## Search over biaxial strain in the (001) plane for a set basal-plane lattice thermal conductivity at 300 K of Mg4ZnO5 (I4/mmm)

The question is which biaxial strain in the (001) plane brings the basal-plane lattice thermal conductivity at 300 K of Mg4ZnO5 (I4/mmm) to 16.1 W/(m K), within 0.7 W/(m K). Calculations with r2SCAN in VASP answer it. The available settings are -1.2, 0, +1.2 and +2.4 %. No others can be run.

The search starts at 0 %. The result is 25.0 W/(m K). That is too high. The direction is not yet clear, so a second run follows at +1.2 %. It gives 20.5 W/(m K). A straight line through the last two runs reaches the target near +2.4 %. The nearest available setting is +2.4 %. It gives 16.3 W/(m K). This matches the target within the tolerance. The search ends here.